This problem asks for the pressure that brings the density of LiTi8O13 (R-3) to 4.26 g/cm³, within 0.01 g/cm³. Each run is a PBEsol calculation in VASP. The settings for which runs can be made are limited to 0, 2, 4 and 8 GPa. Values between or beyond these cannot be calculated.

The first run, at 0 GPa, gives 4.21 g/cm³.

The result so far is too low, and since pressure raises the density, the setting 4 GPa is the appropriate next step. It gives 4.30 g/cm³.

A linear estimate from the last two results places the target at about 2.2 GPa. The closest setting available, 2 GPa, gives 4.26 g/cm³.

This lies within the tolerance of the target value, and no further runs are needed.

A complete list of the runs, given in the order in which they were performed, is provided in the table below.

```
pressure (GPa),density (g/cm³)
0,4.21
4,4.30
2,4.26
```